The task is to find the shear strain between [100] and [001] at which Ba3HfTi2O9 (P4/mmm) has a band gap of 3.073 eV, to within 0.006 eV. Each run uses HSE06 in VASP. The geometries are those obtained by relaxing each crystal with PBEsol. Runs can only be done at 0, +2.25, +4.5 and +6.75 %. Nothing in between is available.

The search begins at 0 %, with a result of 3.127 eV. With the first run at an extreme setting giving too high a value, there was only one way to go, and +4.5 % was run next, giving 3.074 eV. That is close enough to the target of 3.073 eV, so the search stops here after two runs.